The goal is a minimum direct gap of 1.315 eV for SiSn3O8 (R-3), give or take 0.010 eV. The question is what biaxial strain in the (0001) plane gets there. We use PBEsol calculations in GPAW to find out. Runs were possible at a fixed set of settings only. These were -1, -0.5, 0, +0.5 and +1 %.

The search begins at 0 %, with a result of 1.378 eV. That is too high. One run does not show which way to go, so we try +1 %. It gives 1.244 eV. Draw a straight line through the last two points. It reaches the target near +0.47 %. At +0.5 %, the nearest option, the result is 1.310 eV. That meets the target of 1.315 eV, so the search is over.

Below is a list of every run, from first to last.

| strain (%) | minimum direct gap (eV) |
|---|---|
| 0 | 1.378 |
| 1 | 1.244 |
| 0.5 | 1.310 |